I looked for the pressure that brings the lattice parameter a of WPCl (P-6m2) to 3.0010 Å, within 0.0008 Å, using PBE+D3(BJ) in VASP and trying one setting after another. I should add that I can only run the calculations at 0, 0.5, 1 and 2 GPa and at nothing in between.

I started at 0 GPa and got 3.0101 Å. The value so far was too high, and since pressure usually shortens the lattice parameters, the next setting had to lie on the side that corrects this. I chose 0.5 GPa, which gave 3.0058 Å. From a linear estimate based on the last two runs, the target should lie near 1.06 GPa, so I went to the nearest available setting, 1 GPa, and got 3.0015 Å. Since this lies within the tolerance, the search was complete after three runs.

For reference, the table below lists every run from above in the order it was done.

```
pressure (GPa),a (Å)
0,3.0101
0.5,3.0058
1,3.0015
```